The net spin moment per atom of 8 films with (001) faces is calculated one candidate at a time, with rev-vdW-DF2 in VASP, until one reaches 1.7 μB within 0.1 μB. The structures used here were relaxed with PBEsol in advance.

Earlier calculations provide the density of states near the Fermi level listed below for each candidate.

```
candidate      crystal structure                     film  DOS within 0.2 eV of the Fermi level (states/eV per atom)
CrB(001)                    Cmcm                    5.8 Å                                                       0.78
Co3Ni2Pt(001)                  –  10 Å, Co at the surface                                                       1.34
MnB(001)                    Pnma                    8.1 Å                                                       0.67
FeB(001)                    Pnma                    9.9 Å                                                       0.70
CoNi(001)                  Fd-3m                    3.5 Å                                                       1.36
Co2Cu(001)                  P2/m                   18.2 Å                                                       1.12
Co(001)                      fcc                    5.2 Å                                                       1.57
MnAs(001)                   Pnma                    8.9 Å                                                       0.71
```

Earlier results for films with (001) faces show that a higher density of states near the Fermi level mostly goes with a larger net spin moment per atom. This guides the choice of candidates. The first candidate is CrB(001), with a net spin moment per atom of 0.3 μB. The value lies below the target, so Co(001) is chosen for its higher density of states near the Fermi level, 1.57 states/eV per atom. It yields 1.7 μB. This meets the target within the tolerance, so the search ends here with this crystal.